Screening crystals that contain lanthanum for a given band gap

The goal is a crystal with a band gap of 1.267 eV. A deviation of up to 0.100 eV is accepted. There are 13 crystals that contain lanthanum to choose from. We calculate them one by one with revTPSS in VASP 6.6.1.

The mean nearest-neighbour distance of each candidate is known from earlier calculations. The values are listed below.

| candidate | mean nearest-neighbour distance (Å) |
|---|---|
| LaLuAl2O6 (P-3m1) | 1.935 |
| LaBi2ClO4 (P4/mmm) | 2.427 |
| KLaHf2O6 (P4/mmm) | 2.210 |
| LaFeO3 (R3m) | 2.053 |
| LaOs2Si2 (I4/mmm) | 2.566 |
| La2Sb (I4/mmm) | 3.300 |
| KLaZr2O6 (P4/mmm) | 2.231 |
| KLaTi2O6 (P4/mmm) | 2.109 |
| LaYAl2O6 (Imm2) | 1.988 |
| LaN (rock salt) | 2.646 |
| LaTiO3 (cubic perovskite) | 2.133 |
| LaBi (rock salt) | 3.299 |
| LaIrGe (I4_1md) | 2.671 |

Among crystals that contain lanthanum, earlier results link a larger mean nearest-neighbour distance to a smaller band gap in most cases. This guides the search.

For LaBi, the first candidate, the band gap is 0.000 eV. This lies below the target. We therefore try LaIrGe, whose mean nearest-neighbour distance is smaller, at 2.671 Å. Its result is 0.000 eV. The value falls short of the target. A smaller mean nearest-neighbour distance is called for. KLaHf2O6 has 2.210 Å and gives 3.529 eV. From the last two results, a linear estimate gives a mean nearest-neighbour distance of about 2.505 Å. Among the remaining crystals, LaOs2Si2 is nearest, at 2.566 Å. The calculation gives 0.000 eV. A straight line through the last two results puts the target at a mean nearest-neighbour distance of about 2.438 Å. Of the crystals left, LaBi2ClO4 comes nearest, with 2.427 Å. It gives 1.230 eV. The crystal matches the target within the tolerance. The search ends.